**Search among crystals that contain tungsten for a wanted c-axis product of resistivity and mean free path**

Among 11 crystals that contain tungsten, we looked for a crystal with a c-axis product of resistivity and mean free path of 13.09 ×10⁻¹⁶ Ω m², within 1.00 ×10⁻¹⁶ Ω m². Each candidate was calculated separately with PBE in GPAW 26.7.0. We started from the volume per atom of the candidates, which earlier calculations had already provided, as given below.

```
candidate      volume per atom (Å³)
TaW2 (I4/mmm)                  16.7
W2Mo (I4/mmm)                  16.0
TiWC (R3m)                     12.8
WMo2C3 (R32)                   10.4
WSiC2 (P-4m2)                  12.0
W2MoC3 (R32)                   10.5
TaWC (P3m1)                    13.3
WSi2C3 (P3m1)                  11.3
Re2W (I4/mmm)                  15.4
WC (WC type)                   10.5
TaWGe (P3m1)                   17.6
```

Previous results for crystals that contain tungsten pointed to a smaller c-axis product of resistivity and mean free path in those with a larger volume per atom, and this served as the guide for the search. The calculation for the first candidate, TaWC, gave 9.97 ×10⁻¹⁶ Ω m². That was too low, so a crystal with a smaller volume per atom came next: TiWC, whose volume per atom was 12.8 Å³. It gave 13.27 ×10⁻¹⁶ Ω m². This was the crystal we had been looking for, and the search ended there.